One at a time, 12 crystals of space group Cmmm that contain palladium are examined with MACE-MPA-0 in MACE to find a crystal whose transverse speed of sound comes to 2.47 km/s, within 0.04 km/s.

Previous calculations have established the volume per atom of all the candidates, which are summarised in the table below.

```json
[
  {"candidate": "SrPd4Pt", "volume per atom (Å³)": 19.2},
  {"candidate": "Fe4PdRu", "volume per atom (Å³)": 13.2},
  {"candidate": "SrPd3Pt2", "volume per atom (Å³)": 19.1},
  {"candidate": "CoNi2Pd", "volume per atom (Å³)": 12.2},
  {"candidate": "TiNbPd14", "volume per atom (Å³)": 15.4},
  {"candidate": "LaNi4Pd", "volume per atom (Å³)": 15.4},
  {"candidate": "Fe2Ni9Pd", "volume per atom (Å³)": 11.5},
  {"candidate": "MnFePdPt", "volume per atom (Å³)": 14.6},
  {"candidate": "Fe4Co3Pd", "volume per atom (Å³)": 12.3},
  {"candidate": "LaNi2Pd3", "volume per atom (Å³)": 17.3},
  {"candidate": "LaNiPd4", "volume per atom (Å³)": 18.2},
  {"candidate": "Ni3Pd", "volume per atom (Å³)": 12.2}
]
```

Earlier results for crystals of space group Cmmm that contain palladium show that those with a larger volume per atom mostly have a lower transverse speed of sound, and this guides the choice among the candidates.

For SrPd3Pt2, the first crystal examined, the result is 2.08 km/s. The last result lies below the target, which points to a crystal with a smaller volume per atom. TiNbPd14, at 15.4 Å³, produces 2.49 km/s. This crystal fulfils the requirement, and no further candidates need to be examined.